I need the biaxial strain in the (111) plane at which OsSi (P2_13) has an in-plane stress of -5.79 GPa, with a tolerance of 1.00 GPa. To find it I ran r2SCAN calculations in VASP 6.6.1 at several settings. Only the following settings can be run: -2, -1, +1 and +2 %.

Starting point: +2 %, with a result of 9.28 GPa. It is known that more stretching needs more tensile stress. The value I have is too high, so I stepped to -1 % on the appropriate side and obtained -5.18 GPa. That meets the target within tolerance. I ended the search after two runs.